We look for the strain along [010] under uniaxial stress that brings the uniaxial stress of Ti2Nb2CN3 (Pmmm) to -5.683 GPa, within 0.600 GPa, calculating each setting with PET-OMAD-S in UPET. The settings available for the runs are -1, -0.5, +0.5 and +1 %, and no others.

First setting: +0.5 %. Result: 2.668 GPa. So far the result is too high. We know that more stretching needs more tensile stress, so the next run uses -0.5 %. It gives -2.881 GPa.

A linear estimate based on the last two runs gives -1.00 %. Next is -1 %, the closest available setting, with a result of -5.928 GPa. This meets the target of -5.683 GPa within the tolerance. The search is complete.

All runs so far are collected in the following table, in chronological order.

| strain (%) | uniaxial stress (GPa) |
|---|---|
| 0.5 | 2.668 |
| -0.5 | -2.881 |
| -1 | -5.928 |